## Search over the biaxial strain in the (001) plane for a specified minimum direct gap in Al2Ga2GeO8 (Cm)

This workflow searches for the biaxial strain in the (001) plane that brings the minimum direct gap of Al2Ga2GeO8 (Cm) to 2.75 eV (tolerance 0.01 eV). Each run is a PBE calculation in VASP 6.6.1. No intermediate settings are available, as runs are limited to -0.8, 0, +0.8 and +1.6 %.

Starting at −0.8 % gives a value of 2.84 eV.

The first run used a setting at the end of the available range, and its result was too high. Only settings on one side therefore remain, and the next to try is 0 %, which gives 2.75 eV.

The result is close enough to 2.75 eV, and the search stops here after two runs.